The goal is to find which of 12 crystals of space group P4/mmm has a density of 5.35 g/cm³, within 0.30 g/cm³. The density is calculated with PBEsol in VASP 6.6.1, one candidate at a time. The mean atomic mass does not need to be calculated. The table lists it for every candidate.

| candidate | mean atomic mass (u) |
|---|---|
| NiAg3 | 95.6 |
| Al3Ni2Rh | 50.2 |
| YBi2IO4 | 87.2 |
| Mg2TiMnO6 | 24.7 |
| Sr2CrCoO6 | 38.2 |
| TiCu2W | 89.7 |
| LuAlIn2 | 107.9 |
| CoPdSi4 | 46.3 |
| Nb4TlO5F | 61.4 |
| TiAl3 | 32.2 |
| NbO2F | 36.0 |
| Co7Ru | 64.2 |

Among crystals of space group P4/mmm, a higher mean atomic mass mostly goes with a higher density. This is known from earlier results. It helps us choose the next candidate. The search begins with YBi2IO4. Its density is 8.06 g/cm³. The value lies above the target. A crystal with a lower mean atomic mass is therefore next. This is Nb4TlO5F, at 61.4 u. The result is 7.72 g/cm³. This is too high. The next choice is NbO2F, which has a lower mean atomic mass of 36.0 u. Its result is 3.96 g/cm³. I drew a straight line through the last two results. It meets the target at a mean atomic mass of roughly 45.4 u. CoPdSi4 is nearest to this, with 46.3 u, and gives 5.50 g/cm³. The result lies within the tolerance. This crystal is the answer, found after four runs.